Finding the right biaxial strain in the (001) plane for a chosen elastic constant C13 in GeO2 (rutile)

For GeO2 (rutile), the aim is an elastic constant C13 of 159.7 GPa, within 2.0 GPa. The question is what biaxial strain in the (001) plane gets there, and PBEsol calculations in Quantum ESPRESSO answer it. Here the choice is restricted: a run can be set up at -1.5, -0.75, 0, +0.75 and +1.5 %, but nowhere else.

To begin with, a calculation at 0 % yields 167.5 GPa. With the value too high and no direction yet known, the next calculation goes to +1.5 %. It returns 150.2 GPa. By a linear estimate from the last two runs, the target lies near +0.68 %. The run at +0.75 %, the nearest setting available, gives 158.7 GPa. That is within the tolerance, so the search ends after three runs.